It is to be determined which of 11 crystals that contain cadmium reaches a formation energy of −0.321 eV/atom, with a tolerance of 0.070 eV/atom. The calculations are run one candidate at a time in Quantum ESPRESSO, with PBEsol. The mean nearest-neighbour distance of each candidate, known from earlier calculations, is listed in the table below.

| candidate | structure | mean nearest-neighbour distance (Å) |
|---|---|---|
| Zn3Cd3SnSe7 | R3m | 2.53 |
| ScVCd2O6 | P4/mmm | 2.03 |
| Mg3Zn2CdO6 | Pm | 1.99 |
| Cd4Hg2Te4SeS | C2 | 2.70 |
| LiCdCu2 | P6_3/mmc | 2.50 |
| Zn3CdTe4 | P-43m | 2.66 |
| ZnCd2Hg2Se5 | Imm2 | 2.59 |
| CdPbTe2 | P-4m2 | 2.90 |
| Zn3Cd2Te4Se | R3m | 2.63 |
| K6ZnCdH10 | I-42m | 2.15 |
| BaCd3O4 | Pm-3m | 2.48 |

For crystals that contain cadmium, earlier results indicate that the formation energy is mostly higher when the mean nearest-neighbour distance is larger. This trend was applied when selecting candidates. The first candidate is Mg3Zn2CdO6, for which −1.965 eV/atom is obtained. Since the value is too low, a larger mean nearest-neighbour distance is looked for. Cd4Hg2Te4SeS (2.70 Å) is chosen and gives −0.314 eV/atom. With this, the sought crystal is found, and no further candidates were calculated.